Using PBEsol in GPAW 26.7.0, I look for the biaxial strain in the (010) plane at which MnFeNiPt (Pmmm) reaches a maximum atomic spin moment of 2.623 μB, within 0.007 μB. The settings I can compute are limited to -1.5, 0, +1.5 and +3 %.

At 0 %, the result is 2.519 μB.

The value falls short of the target. With only one run I cannot tell which way to go, so I try +3 %, which gives 2.623 μB.

The value is close enough to 2.623 μB, so I end the search after two runs.